Calculations with Stillinger-Weber in LAMMPS 22 Jul 2025 are used, one candidate at a time, to find which of 10 crystals that contain zinc has a transverse speed of sound of 2.31 km/s to within 0.03 km/s.

Values of the mean nearest-neighbour distance, known from earlier calculations, are collected below for all candidates.

\begin{tabular}{lrr}
\hline
candidate & structure & mean nearest-neighbour distance (Å) \\
\hline
Zn2HgTe3 & Imm2 & 2.67 \\
Zn3CdSe4 & P-4m2 & 2.48 \\
ZnCd3HgSe5 & Cc & 2.54 \\
ZnHg2Te3 & Cc & 2.70 \\
Zn2Cd3Te3S2 & R3m & 2.56 \\
Zn2CdHgSe2S2 & P3m1 & 2.43 \\
Zn5CdTe3S3 & P3m1 & 2.46 \\
Zn4HgTe5 & Imm2 & 2.66 \\
Zn2CdHg3Te6 & P1 & 2.70 \\
Zn3Cd2HgTe3Se3 & P31m & 2.59 \\
\hline
\end{tabular}

The choice of the next candidate draws on earlier results for crystals that contain zinc: there, a larger mean nearest-neighbour distance mostly accompanies a lower transverse speed of sound. With ZnHg2Te3 as the first candidate, the result is 1.47 km/s. Since the value is too low, a crystal with a smaller mean nearest-neighbour distance is chosen next. This is Zn5CdTe3S3, with 2.46 Å, and it gives 2.50 km/s. A straight line through the last two results puts the target at a mean nearest-neighbour distance of about 2.50 Å. Of the candidates left, Zn3CdSe4 comes nearest at 2.48 Å, and it gives 2.30 km/s. Since the result is close enough to the target of 2.31 km/s, this is the crystal sought, found after three runs.